I searched for the pressure at which the change in volume per atom of CuAgCl2 (R-3m) comes to -12.714 %, with a tolerance of 0.500 %, running PBEsol in the unnamed code. I can only run the calculations at 4, 8, 12 and 16 GPa, so the answer has to come from one of those settings.

At 8 GPa the first calculation gives -9.630 %. The value is above the target, and with a single point I can't tell the direction, so I tried 4 GPa next, which gives -5.447 %. From a linear estimate on the last two runs, the target should be at about 10.9 GPa. I went with 12 GPa, the nearest option, and it gives -12.999 %. This is close enough to -12.714 %, so no further runs were needed.

If it helps, all the runs mentioned above are collected below, oldest first.

| pressure (GPa) | change in volume (%) |
|---|---|
| 8 | -9.630 |
| 4 | -5.447 |
| 12 | -12.999 |